## In search of the right biaxial strain in the (110) plane: the volume per atom of GaRu (CsCl type)

Using LDA in VASP 6.6.1, I looked for the biaxial strain in the (110) plane at which the volume per atom of GaRu (CsCl type) equals 12.95 Å³ to within 0.02 Å³. The settings available to me were limited to -1, 0, +1 and +2 %.

I began with 0 %, which gives 13.10 Å³. So far the value was too high. It is well established that stretching a crystal usually gives it more volume, so the next setting to try was -1 %, and it gave 12.95 Å³. That is close enough to the target of 12.95 Å³, so the search ends after two runs.